Adjusting the biaxial strain in the (10-10) plane to bring SiGe (P6_3mc) to a target volume per atom

At what biaxial strain in the (10-10) plane does the volume per atom of SiGe (P6_3mc) reach 21.6 Å³, within 0.1 Å³? To be settled by Tersoff calculations in LAMMPS 22 Jul 2025. Calculations are limited to the settings -0.5, 0, +0.5 and +1 %.

At 0 % the result is 21.3 Å³.

As the value is too low and stretching a crystal usually gives it more volume, the search moves to +1 %. This gives 21.6 Å³. Result at +1 % is 21.6 Å³, which is within tolerance. Stopping here, two runs in all.